We want to find the biaxial strain in the (001) plane at which Pb2SeS (P4/nmm) has a minimum direct gap of 0.622 eV, give or take 0.009 eV. To find it, we run HSE06@PBE calculations in GPAW 26.7.0. Before these calculations, all structures were relaxed with PBEsol. The available settings are limited to -0.5, 0, +0.5 and +1 %.

The first run, at 0 %, gives 0.560 eV. Too low so far. To see which way the value moves, we make a second run at −0.5 %, which gives 0.480 eV.

Drawing a straight line through the last two results, we expect the target near +0.39 %. We take the closest available setting, +0.5 %, and get 0.617 eV. This lies within the tolerance around the target of 0.622 eV, and the search stops after three runs.

For reference, here are all of these runs again, in the order they were carried out.

| strain (%) | minimum direct gap (eV) |
|---|---|
| 0 | 0.560 |
| −0.5 | 0.480 |
| 0.5 | 0.617 |